We seek a crystal among 9 crystals that contain zinc with a longitudinal speed of sound of 4.214 km/s, within 0.100 km/s. The longitudinal speed of sound is computed for one candidate at a time. The calculations use PBEsol in the unnamed plane-wave code.

The volumes per atom below are taken from earlier calculations, one per candidate.

\begin{tabular}{lr}
\hline
candidate & volume per atom (Å³) \\
\hline
ZnMoN2 (P6\_3/mmc) & 9.6 \\
TiZnCuAgS4 (I-4) & 19.6 \\
Zn4BeSe5 (I-4) & 21.1 \\
Mg2Zn2SeS3 (P3m1) & 21.6 \\
Mg3Zn2CdTe6 (P31m) & 31.6 \\
Zn4Te2SeS (P3m1) & 24.3 \\
ScZnAu (Cmcm) & 17.6 \\
MgZn2C3N6 (C2/m) & 10.6 \\
ZnCu2GeTe4 (I-42m) & 26.6 \\
\hline
\end{tabular}

Earlier results for crystals that contain zinc show a pattern. Those with a larger volume per atom mostly have a lower longitudinal speed of sound. This guides the choice.

First candidate: ZnMoN2, with a longitudinal speed of sound of 7.247 km/s.

The value is too high. We choose ZnCu2GeTe4, whose volume per atom is larger, at 26.6 Å³. It returns 3.814 km/s.

A linear estimate asks for a volume per atom of about 24.6 Å³. Of the remaining crystals, Zn4Te2SeS is nearest, with 24.3 Å³. This gives 4.162 km/s.

The search ends with Zn4Te2SeS. Its value, 4.162 km/s, meets the target. It took three runs.